Searching among crystals that contain silicon for a chosen bulk modulus

Using UPET 0.3.1 with PET-OMAD-S, we calculate the bulk modulus of 13 crystals that contain silicon one at a time, until one reaches 83 GPa within 6 GPa.

Earlier calculations provide the formation energy of every candidate, which we collect here.

```
candidate	structure	formation energy (eV/atom)
Si3Ge	P2/m	0.01
PdPt3Si4	Pm	-0.71
SrSi2	P4_132	-0.42
Zr5SiN8	F-43m	-1.49
ZrSi	NiAs type	-0.54
SiSn	rock salt	0.26
Pd2Si	antifluorite	-0.70
Ti2SiC	P2_1/m	-0.80
ZnSiAsP	I2_12_12_1	-0.24
MgSiAs2	P3m1	-0.12
Ta4Si3Ge	Pmmm	-0.25
SiGe	Pmma	0.01
W4Si7Ge	Imm2	-0.38
```

Earlier results for crystals that contain silicon show that those with a higher formation energy mostly have a lower bulk modulus. We use this to guide the choice of candidates.

We start the search with Ta4Si3Ge and obtain 181 GPa.

The result is above the target. We therefore choose a candidate with a higher formation energy, namely SiSn at 0.26 eV/atom, and obtain 73 GPa.

That lies below the target, so we look for a lower formation energy. The choice is SiGe, whose formation energy is 0.01 eV/atom, and the result is 76 GPa.

We are below the target, and a crystal with a lower formation energy comes next: MgSiAs2, at -0.12 eV/atom. Its result is 51 GPa.

Against our rule of thumb, MgSiAs2 takes us away from the target. Other factors besides the formation energy must matter, and we proceed with the search. Since the value is too low, the next candidate should have a lower formation energy. We take ZnSiAsP, with -0.24 eV/atom, which gives 79 GPa.

This is close enough to the target, so we have found the crystal in question.